## Biaxial strain in the (10-10) plane and the density of AlAgS2 (P3m1)

The aim was to find the biaxial strain in the (10-10) plane at which the density of AlAgS2 (P3m1) reached 4.600 g/cm³, within 0.006 g/cm³. Each run was an r2SCAN+D3(BJ) calculation in the unnamed code. Only -1, -0.5, 0, +0.5 and +1 % were available as settings for the runs.

The first run, at 0 %, gave 4.585 g/cm³.

At this point the result was too low. It is known that stretching a crystal usually lowers its density, so the search moved to −1 %. This gave 4.640 g/cm³.

From the last two runs, a linear estimate placed the target near −0.27 %. The closest setting that could be used was −0.5 %, where the value was 4.613 g/cm³.

Since −0.5 % and 0 % are neighbouring settings and their results enclosed 4.600 g/cm³, no further runs were possible. Neither was within the tolerance. The closest value, 4.613 g/cm³, came from −0.5 %, and a straight line between the two results reached the target at about −0.27 %.